This search covers 14 crystals that contain silicon. The goal is a mean nearest-neighbour distance of 2.39 Å within 0.04 Å, and candidates are calculated one after another using MACE-MPA-0 in MACE.

Each candidate's mean atomic mass is known beforehand and appears in the table below.

| candidate | structure | mean atomic mass (u) |
|---|---|---|
| Zr6SiGeO16 | C2 | 37.7 |
| HfTiSiGe | P2_1/m | 81.8 |
| SiGe7 | I-42m | 67.1 |
| YTaSi2 | Pmc2_1 | 81.5 |
| Lu2TaNbSi4O16 | P-4m2 | 41.3 |
| ZrNi2PtSi4 | Pm | 64.5 |
| Mg4SiPb | R3m | 55.4 |
| Si4GeC3O16 | C2 | 19.9 |
| Y2AlSi2 | Immm | 52.2 |
| Cd4SiGeO8 | I-4 | 48.5 |
| WMoSiC | P3m1 | 80.0 |
| HfSi2GeO8 | P-1 | 36.3 |
| CdSiAs2 | I-42d | 72.6 |
| PdPtSiGe | Pm | 100.6 |

Earlier results for crystals that contain silicon show that those with a higher mean atomic mass mostly have a larger mean nearest-neighbour distance. We use this to guide the choice of the next candidate.

Run 1: SiGe7, giving 2.44 Å. Since the value is too high, the next choice is ZrNi2PtSi4, whose mean atomic mass of 64.5 u is lower. It yields 2.37 Å. That result is within the tolerance, so this crystal is the one sought.